Our aim was to tune the pressure until the density of Cs2PbO3 (Cmc2_1) came within 0.03 g/cm³ of 6.65 g/cm³. All runs were done in VASP with PBEsol. Our choice was restricted to the settings we could actually run, which were 0, 1, 2 and 4 GPa.

At 0 GPa, the result is 6.51 g/cm³. So far the value is too low. We know that pressure raises the density, so the next step was 2 GPa, which gave 6.80 g/cm³.

Following a straight line through the two latest points, the target should be at roughly 1.0 GPa. At 1 GPa, the closest setting available, we get 6.66 g/cm³. This meets the target of 6.65 g/cm³ within the tolerance, which ends the search.